Calculations with MACE-MPA-0 in MACE are used to find the biaxial strain in the (001) plane at which RbH (rock salt) attains a mean nearest-neighbour distance of 2.93 Å, to within 0.01 Å. Runs can be carried out at -3, -2, -1 and 0 %, and at no other setting.

The first run, at −3 %, gives 2.91 Å. The value obtained so far is too low. Since stretching a crystal usually moves its atoms apart, the next run uses −1 %, which gives 2.97 Å. The last two runs, joined by a straight line, point to roughly −2.3 %. At −2 %, the closest setting that can be used, the result is 2.94 Å. This is within the tolerance, and the search ends after three runs.